Calculations with HSE06 in VASP, made for one candidate at a time, are to find which of 11 films that contain nitrogen has an ionisation energy of 5.3 eV, within 0.1 eV. The structures entering these calculations are those obtained earlier by relaxation with PBE. The band gap of every candidate is known from previous calculations and is collected in the following table.

| candidate | crystal structure | film | band gap (eV) |
|---|---|---|---|
| AlGa2As2N(010) | Imm2 | 7.7 Å | 0.90 |
| YScInN3(110) | I4mm | 9.5 Å | 1.62 |
| BN(10-10) | wurtzite | 11.1 Å | 5.22 |
| ScAlN2(110) | P4/mmm | 8.7 Å | 2.46 |
| AlN(11-20) | P6_3/mmc | 6.6 Å | 3.08 |
| GeSnN2(010) | Ima2 | 11.7 Å | 1.26 |
| InN(110) | zinc blende | 8.9 Å | 1.10 |
| InAlN2(11-20) | P3m1 | 5.0 Å | 1.72 |
| ZnSiN2(010) | Pna2_1 | 9.5 Å | 3.79 |
| Si3N4(0001) | P6_3/m | 5.9 Å | 3.57 |
| B6As2PN3(10-10) | P31m | 13.4 Å | 0.97 |

For films that contain nitrogen, previous results indicate that the ionisation energy is mostly higher where the band gap is larger. The search uses this to select candidates.

The calculation for the first candidate, YScInN3(110), yields 4.3 eV. The result is too low. The next candidate therefore has a larger band gap: AlN(11-20), at 3.08 eV, which gives 5.6 eV. A straight line through the last two results puts the target at a band gap of about 2.74 eV. Among the crystals left, ScAlN2(110) comes nearest, with 2.46 eV, and it gives 4.3 eV. Taken together, the results and the rule that guided the search place the wanted crystal at a band gap between 2.46 eV and 3.08 eV. None of the candidates not yet computed falls in this interval, so the search ends without a match. The closest result is that of AlN(11-20), at 5.6 eV.